For GeS (Pnma) I wanted the biaxial strain in the (100) plane at which the minimum direct gap reaches 1.383 eV, within 0.040 eV. I searched for it with rev-vdW-DF2 calculations in Quantum ESPRESSO 7.5. The available settings are -2.4, -1.2, 0, +1.2 and +2.4 %. No runs are possible between or beyond these values.

At 0 %, the first run gave 1.143 eV. The value is too low, and one run alone does not show the direction. A second run at -2.4 % gave 0.708 eV.

Drawing a straight line through the last two results, I expected the target near +1.3 %. The closest setting I could use was +1.2 %, which gave 1.364 eV. Since this lies within the tolerance, no further runs were needed. The search took three runs in total.